The aim is to find the pressure at which NiO (rock salt) has a volume per atom of 9.27 Å³, to within 0.03 Å³. Calculations use r2SCAN in the unnamed code. Runs are possible only at -2, 0, 9, 22.5 and 30 GPa.

The search begins at 0 GPa, which gives 9.19 Å³.

The last result is too low, and pressure lowers the volume per atom. The next setting is -2 GPa. It yields 9.27 Å³. The result meets the target of 9.27 Å³ within the tolerance. The search ends after two runs.